The aim was to find, among 11 films that contain chlorine, one whose ionisation energy is 6.247 eV to within 0.060 eV. I used r2SCAN in GPAW and calculated one candidate at a time.

I start from the band gaps obtained in earlier calculations, which the table below gives for each candidate.

\begin{tabular}{lrrr}
\hline
candidate & crystal structure & film & band gap (eV) \\
\hline
Mg2PCl(11-20) & P-6m2 & 9.0 Å & 2.38 \\
PbCl2(010) & Pnma & 4.5 Å & 3.72 \\
Rb2KCl3(110) & – & 8 Å, Rb at the surface & 4.97 \\
Na3BrCl2(110) & I4/mmm & 11.4 Å & 5.53 \\
Cs2TeCl6(111) & Fm-3m & 12.0 Å & 2.98 \\
NaCl(001) & rock salt & 8.4 Å & 5.90 \\
YClO(100) & P4/nmm & 7.7 Å & 5.21 \\
BaCl2(001) & Pnma & 18.7 Å & 5.68 \\
CsGeCl3(11-20) & R3m & 11.6 Å & 3.08 \\
LiAgCl2(10-10) & R-3m & 5.4 Å & 2.87 \\
RbK2Cl3(010) & Immm & 9.5 Å & 5.63 \\
\hline
\end{tabular}

Among films that contain chlorine, earlier results show that those with a larger band gap mostly have a higher ionisation energy. I used this to guide the choice. For the first candidate, PbCl2(010), the ionisation energy is 7.500 eV. Too high, so I looked for a smaller band gap and took LiAgCl2(10-10) (2.87 eV). The result is 6.238 eV. I therefore take this crystal as the answer to the search, after two runs in total.